# On the biaxial strain in the (0001) plane at which HfSiC2 (R3m) attains a prescribed mean nearest-neighbour distance

To find the biaxial strain in the (0001) plane that brings the mean nearest-neighbour distance of HfSiC2 (R3m) to 1.9610 Å within 0.0010 Å, a series of PBEsol calculations was run in GPAW 26.7.0. Calculations are, however, available only at -2, -1, 0, +1 and +2 %, so the answer must be drawn from these settings alone.

We begin at 0 %, which gives 1.9666 Å.

Because stretching a crystal usually moves its atoms apart, a value that is too high indicates which side of the range to explore. The next run, at -1 %, yields 1.9609 Å.

With the target met to within the tolerance, nothing further is required.